### On the choice of biaxial strain in the (0001) plane that gives MgGeN2 (R-3m) a desired minimum optical phonon frequency

For MgGeN2 (R-3m), the aim is to find the biaxial strain in the (0001) plane at which the minimum optical phonon frequency comes to 224.12 cm⁻¹ within 1.00 cm⁻¹. Calculations with vdW-DF-C09, carried out in SIESTA, settle the matter. At our disposal are runs at the settings -2, -1, 0, +1 and +2 % and at no others, and it is within this set that the answer has to be found.

We begin at 0 %, where the calculation gives 220.77 cm⁻¹. The value so far lies below the target, but one run alone does not reveal the direction in which to move, so a second is made at +2 %, giving 212.17 cm⁻¹.

A straight line through the last two runs reaches the target at about -0.8 %. The nearest available setting is -1 %, which gives 223.97 cm⁻¹. The value is within the tolerance, so the search stops at this point.